Here, 10 crystals of two elements are candidates. One of them should have an elastic constant C11 of 305.9 GPa, within 20.0 GPa. The candidates are calculated one by one with optB88-vdW, using CP2K.

The mean nearest-neighbour distance of each candidate is known from earlier calculations. The values are listed below.

```
candidate,mean nearest-neighbour distance (Å)
ZrN (rock salt),2.307
TaP (WC type),2.546
ZnNi (CsCl type),2.507
NbAs (I4_1md),2.644
WO3 (P4/nmm),1.829
AuBr (P4_2/ncm),2.534
SnSe2 (CdI2 type),2.782
RuSi (CsCl type),2.556
TaN (NiAs type),2.235
RuSe2 (Pa-3),2.517
```

For crystals of two elements, earlier results indicate that a larger mean nearest-neighbour distance mostly goes with a lower elastic constant C11. The candidates are chosen with this in mind.

For AuBr, taken first, an elastic constant C11 of 31.0 GPa is found.

This is too low. So a crystal with a smaller mean nearest-neighbour distance is taken next: TaN, with 2.235 Å. It gives 527.0 GPa.

A straight line through the last two results puts the target at a mean nearest-neighbour distance of about 2.368 Å. Of the crystals left, ZrN comes nearest, with 2.307 Å. It gives 531.5 GPa.

The result for ZrN moved away from the target. This goes against the rule of thumb. So the mean nearest-neighbour distance is not all that counts. The search is continued. As the value is above the target, RuSe2 is chosen next for its larger mean nearest-neighbour distance of 2.517 Å, and it gives 294.7 GPa.

This crystal meets the requirement. The search is finished after four runs.